## How the share of Mg replaced by Al must be set to reach the wanted density in Mg (hcp)

The density of Mg (hcp) is to be brought to 2.075 g/cm³, within 0.040 g/cm³, by choosing the share of Mg replaced by Al. Each run is an EAM calculation in LAMMPS 22 Jul 2025. The runs are restricted to 0, 37.5, 87.5 and 100 %, and no other settings are available.

The first run, at 0 %, gives 1.748 g/cm³.

Since the first run was already at an end of the range and came out too low, all remaining settings lie on one side. 37.5 % is next and gives 2.077 g/cm³.

This falls within the tolerance, which ends the search.

Exactly 2.075 g/cm³ corresponds, by interpolation, to about 37.3 %.